The question is which number of layers brings the minimum direct gap of MoS2 (R3m) to 1.788 eV within 0.010 eV. I calculate this with LDA (VWN) in FLEUR MaX-R8.1. I used structures that had been relaxed beforehand with PBE+D3(BJ). Only the settings 1, 2, 3 and 4 layers can be calculated here.

The first run, at 4 layers, gives 1.529 eV. The first run uses the setting at one end of the range and gives a value that is too low. Only settings on one side remain, so 3 layers comes next. It gives 1.612 eV. I move further in the same direction to 2 layers, since the last step was not enough. This gives 1.697 eV. The last step helped but not enough, so I go on to 1 layer, which gives 1.784 eV. It meets the target of 1.788 eV within the tolerance, so I made no further runs.